## Looking through crystals that contain silicon for a given effective hole mass

We have 9 crystals that contain silicon and want one whose effective hole mass is 0.23 mₑ, plus or minus 0.05 mₑ. One candidate at a time, we calculate it with r2SCAN in VASP. Earlier calculations give us the band gap for each candidate. They are collected here:

```
candidate     structure  band gap (eV)
ZnSiPbSe4           I-4           1.29
SiGeSn2O8          Immm           2.28
SiSn2N4          spinel           2.04
Mg4SiSnO8          P3m1           3.69
HfSiGe2O8          C2/m           3.13
Si5GeSn2C2           Cm           0.45
Zn2Cu4SiGeS8         C2           1.26
HfSi2SnO8          Imm2           3.73
Ca6Si2SO           C2/m           0.89
```

We can lean on what is known for crystals that contain silicon. There, those with a larger band gap have mostly shown a larger effective hole mass, and this guides the choice.

First we calculate SiSn2N4. The result is 0.62 mₑ. The value is above the target, so we move to ZnSiPbSe4, with its smaller band gap of 1.29 eV. It gives 0.76 mₑ. The rule of thumb doesn't hold for ZnSiPbSe4: the result got further from the target, so other things matter besides the band gap. We're over the target, so the next candidate should have a smaller band gap. Ca6Si2SO has 0.89 eV, and it comes out at 0.25 mₑ. That meets the target of 0.23 mₑ within the tolerance, so this crystal is the answer. The search took three runs.